### Tuning the mean nearest-neighbour distance of Sc4Al3N7 (R-3m) through the biaxial strain in the (0001) plane

To find the biaxial strain in the (0001) plane at which Sc4Al3N7 (R-3m) attains a mean nearest-neighbour distance of 2.130 Å, within 0.003 Å, we performed a series of r2SCAN calculations with VASP. Since runs are possible only at -2, -1, 0, +1 and +2 %, the answer is restricted to these values.

Starting at 0 %, we obtain 2.143 Å. It is known that stretching a crystal usually moves its atoms apart. As the current result was too high, this pointed to -1 % as the next setting, and the run there gave 2.131 Å. The result is thus within the tolerance, and the search concluded after two runs in total.